The search is for a crystal among 12 crystals of space group Cm whose maximum zone-centre phonon frequency without LO shift is 187.66 cm⁻¹, within 10.00 cm⁻¹. Candidates are calculated one at a time with PBEsol in GPAW 26.7.0. Earlier calculations give the volume per atom of each candidate, as listed below.

| candidate | volume per atom (Å³) |
|---|---|
| AlGa4As5 | 23.0 |
| Zn5HgTe6 | 28.7 |
| SiGe3Sn2 | 26.0 |
| Al4Sb2AsP | 25.2 |
| Al2InSbP2 | 24.6 |
| Al2InAsP2 | 22.8 |
| Al2InBiP2 | 25.3 |
| Ga3In2SbAs4 | 26.0 |
| Al4AsP3 | 21.1 |
| ZnInAgTe3 | 31.0 |
| GeSnTeSe | 26.2 |
| Au2HgSiTe3S | 27.6 |

Earlier results for crystals of space group Cm show that those with a larger volume per atom mostly have a lower maximum zone-centre phonon frequency without LO shift. This relation guides the choice among the candidates. The calculation for the first candidate, Al2InAsP2, yields 436.34 cm⁻¹. To bring the value down, a crystal with a larger volume per atom is needed. Zn5HgTe6, with 28.7 Å³, gives 189.58 cm⁻¹. It is thus the crystal that was looked for.